# Setting the minimum direct gap of BaCaTi2O6 (Imm2) by biaxial strain in the (100) plane

This memo records a search for the biaxial strain in the (100) plane at which BaCaTi2O6 (Imm2) has a minimum direct gap of 2.34 eV, within 0.01 eV, using PBEsol in GPAW. Only the settings -1, 0, +1 and +2 % can be run.

A first calculation at -1 % returns 2.11 eV.

The first run used an end setting of the range and the result was too low. Only settings on one side remain. The next run uses +1 %, which gives 2.33 eV. The target of 2.34 eV is met within tolerance, and the search stops here.